Which strain along [0001] under uniaxial stress gives Ga2InN3 (R3) a minimum direct gap of 0.80 eV, within 0.01 eV? Runs with PBEsol+D3 in SIESTA settle it. All geometries come from an earlier relaxation with r2SCAN. The search is limited to -0.8, 0, +0.8 and +1.6 %, as runs at other settings are not possible.

At 0 % the result is 0.88 eV. Too high. One point gives no direction, so the next run is at +0.8 %, with 0.82 eV.

Still short of the target after a step in the right direction. At +1.6 % the result is 0.77 eV. Neither neighbour is within the tolerance: +0.8 % and +1.6 % bracket 0.80 eV but both miss. Closest: +0.8 %, at 0.82 eV. A straight line between the two gives roughly +1.12 %.